Screening films that contain tantalum for a specified density of states near the Fermi level

Among 11 films that contain tantalum, a density of states near the Fermi level of 1.55 states/eV per atom, within 0.02 states/eV per atom, is sought. Each candidate is calculated in turn with PBEsol in GPAW.

The mean nearest-neighbour distance of each candidate, known from earlier calculations, is listed below.

| candidate | crystal structure | film | mean nearest-neighbour distance (Å) |
|---|---|---|---|
| HfTa2C3(001) | I4/mmm | 13.5 Å | 2.19 |
| TaW3(110) | Fm-3m | 6.7 Å | 2.70 |
| TaWSi4(010) | Cmmm | 12.0 Å | 2.57 |
| TaMo(010) | Cmmm | 13.8 Å | 2.72 |
| TaSiGe(001) | C2 | 13.3 Å | 2.57 |
| Ta3Si2Ge4(001) | C222 | 6.7 Å | 2.63 |
| TaWMoSi6(100) | Fmm2 | 9.1 Å | 2.56 |
| TaGe2(001) | Fddd | 6.7 Å | 2.66 |
| TiTa(100) | Cmmm | 9.7 Å | 2.74 |
| Ta2AsP(100) | Imm2 | 10.1 Å | 2.49 |
| TaVRu2(110) | P4/mmm | 10.3 Å | 2.56 |

Within films that contain tantalum, earlier results show mean nearest-neighbour distance and density of states near the Fermi level mostly rising together, a larger mean nearest-neighbour distance with a higher density of states near the Fermi level. This guides the search.

Starting with TaSiGe(001) gives a density of states near the Fermi level of 0.54 states/eV per atom.

The value lies below the target, so TiTa(100) is chosen for its larger mean nearest-neighbour distance, 2.74 Å. It yields 1.54 states/eV per atom.

This is within the tolerance, and the search stops at this crystal after two runs.